**Selecting from crystals that contain rubidium by volume per atom**

We search 8 crystals that contain rubidium for one with a volume per atom of 15.26 Å³ to within 0.90 Å³, running PET-OMAD-S calculations in UPET 0.3.1 one candidate at a time. For every candidate, the mean atomic mass is already known and listed here.

| candidate | mean atomic mass (u) |
|---|---|
| Rb4IBr3 (Pm-3m) | 89 |
| Rb3Bi (Fm-3m) | 116 |
| RbLaAsCl (R3m) | 84 |
| Rb2Te (antifluorite) | 100 |
| RbAuH2S2 (Pm) | 58 |
| RbH (rock salt) | 43 |
| RbNaCO3 (P3m1) | 28 |
| RbAuO2 (Cmcm) | 79 |

We let earlier results for crystals that contain rubidium guide the choice. In those, the ones with a higher mean atomic mass mostly have a larger volume per atom.

1. We start with RbAuO2, whose volume per atom comes out as 21.60 Å³.
2. That is too high, so the next candidate should have a lower mean atomic mass: RbAuH2S2, with 58 u. It gives 21.10 Å³.
3. Too high. We move to RbH, whose mean atomic mass is lower at 43 u, and get 26.11 Å³.
4. The rule of thumb does not hold for RbH, whose result moved away from the target. Other factors besides the mean atomic mass matter, so we carry on. With the result above the target, the next choice is RbNaCO3, which has a lower mean atomic mass of 28 u. Its result is 15.78 Å³.

That lies close enough to 15.26 Å³, so this is the crystal the search was meant to find.